Goal: a lattice parameter c of 6.3159 Å ± 0.0020 Å for AlP (wurtzite), by varying the share of P replaced by S. Calculations: PBE, Quantum ESPRESSO. Only the settings 0, 5.56, 12.5 and 25 % are available for runs.

At 5.56 %: 6.3209 Å. Too high, and one run shows no direction, so a second run follows at 25 %: 6.1230 Å.

Between 5.56 % and 25 % the target is crossed. At 12.5 %: 6.3118 Å. Result: no setting found. 6.3159 Å falls between the values for 5.56 % and 12.5 %. Closest: 12.5 % (6.3118 Å). Straight-line estimate: about 9.4 %.

Here are the runs in the order they were carried out.

| share replaced (%) | c (Å) |
|---|---|
| 5.56 | 6.3209 |
| 25 | 6.1230 |
| 12.5 | 6.3118 |